**Selecting from crystals of three elements a crystal of given transverse speed of sound**

Among 11 crystals of three elements, we look for one whose transverse speed of sound comes to 1.290 km/s within 0.100 km/s, calculating the transverse speed of sound with SevenNet-l3i5 in SevenNet 0.13.0 for one candidate after another. The table below gives the mean nearest-neighbour distance of every candidate, taken from earlier calculations.

```
candidate           mean nearest-neighbour distance (Å)
V6FeAu (Pm-3)                                      2.41
Pd3Bi2Se2 (R-3m)                                   2.65
MnFe6Co (P4/mmm)                                   2.46
CdNi2Si (P6_3/mmc)                                 2.42
SiGeSn2 (P-4m2)                                    2.62
TiVC2 (Fd-3m)                                      2.11
Zr3NbN4 (Pm-3m)                                    2.29
SrAlP (P4/nmm)                                     2.52
TaAlFe2 (Heusler)                                  2.56
Cr3NiPb4 (P-3m1)                                   2.79
SiGe3Sn2 (Cm)                                      2.51
```

Earlier results for crystals of three elements show that those with a larger mean nearest-neighbour distance mostly have a lower transverse speed of sound. This guides the choice among the candidates.

The search starts with Pd3Bi2Se2, and the result is 1.419 km/s. To bring the result down, a crystal with a larger mean nearest-neighbour distance is chosen, namely Cr3NiPb4 at 2.79 Å, and it yields 1.334 km/s. This meets the target 1.290 km/s within the tolerance, and the search among the crystals concludes after two runs.